Searching among crystals that contain silicon for a crystal with a given bulk modulus

Here I look among 12 crystals that contain silicon for one with a bulk modulus of 53 GPa within 7 GPa, calculating each candidate in turn with WC in SIESTA. From earlier calculations, the candidates have the following volumes per atom.

| candidate | volume per atom (Å³) |
|---|---|
| Cu2HgSiSe4 (I-42m) | 22.3 |
| NaAlSi (P4/nmm) | 20.7 |
| MgCdSi2As4 (I-4) | 24.0 |
| SiGe (P-6m2) | 21.7 |
| MgAlSi (P4/nmm) | 18.1 |
| Li2HgSiSe4 (I-42m) | 23.6 |
| SiGe (zinc blende) | 21.8 |
| FeSi (CsCl type) | 10.3 |
| Mg2Si (antifluorite) | 21.5 |
| SiSn3 (P-4m2) | 31.2 |
| Si3Ge (P-4m2) | 21.0 |
| MoSi2 (P6_222) | 13.4 |

Earlier results for crystals that contain silicon show that those with a larger volume per atom mostly have a lower bulk modulus. I use this to choose the next candidate. First I calculate SiGe (zinc blende): 82 GPa. The value is too high, so the next candidate is MgCdSi2As4, with a larger volume per atom of 24.0 Å³. It yields 64 GPa. To bring the value down I need a larger volume per atom, so I calculate SiSn3 (31.2 Å³) and find 49 GPa. This is the crystal I was looking for, found after three runs.